**Share of As replaced by Sb required for a chosen volume per atom in Be2SiSnAs4 (I-4)**

We looked for the share of As replaced by Sb that brings the volume per atom of Be2SiSnAs4 (I-4) to 21.88 Å³ (tolerance 0.30 Å³), calculating with r2SCAN in VASP. Calculations can only be run at the following settings: 0, 25, 50, 75 and 100 %.

At 0 % the result is 20.59 Å³. The opening run used the end setting and fell short. Only one side of the range is left to try, so the next run uses 25 %, giving 21.97 Å³.

Close enough to 21.88 Å³, so the search is complete. An interpolation puts exactly 21.88 Å³ at about 23.4 %.